We sought the biaxial strain in the (110) plane at which the minimum direct gap of SrLaGaO4 (I4mm) reached 3.474 eV to within 0.006 eV, using PBE calculations in GPAW. The structures had been relaxed beforehand with PBEsol. Only the settings 0, +0.5, +1 and +1.5 % were accessible to the calculations.

Starting at +0.5 %, we obtained 3.553 eV. Too high, with no direction known from one run: the next run was at 0 % and gave 3.591 eV.

Following a straight line through the previous two runs to about +1.54 %, we ran at the nearest setting, +1.5 %, and obtained 3.477 eV. That result lay close enough to the target of 3.474 eV, so no further runs were made.

All runs are collected in the following table in the order they were carried out.

| strain (%) | minimum direct gap (eV) |
|---|---|
| 0.5 | 3.553 |
| 0 | 3.591 |
| 1.5 | 3.477 |